## Finding the biaxial strain in the (110) plane at which ZnSe (zinc blende) has a given band gap

Find the biaxial strain in the (110) plane for which the band gap of ZnSe (zinc blende) equals 0.88 eV, within 0.02 eV. The calculations use PBEsol and run in GPAW. A calculation is possible at 0, +1, +2 and +3 %, but at no other setting.

First, a run at 0 %. This gives 1.25 eV. The first run used a setting at one end of the range, and its value is too high. Only settings on one side remain. The next run uses +1 %. It gives 1.14 eV. The last two runs define a straight line. On it, the target lies at roughly +3.4 %. The closest setting we can use is +3 %, which gives 0.89 eV. The target of 0.88 eV is reached within the tolerance. The search ends after three runs.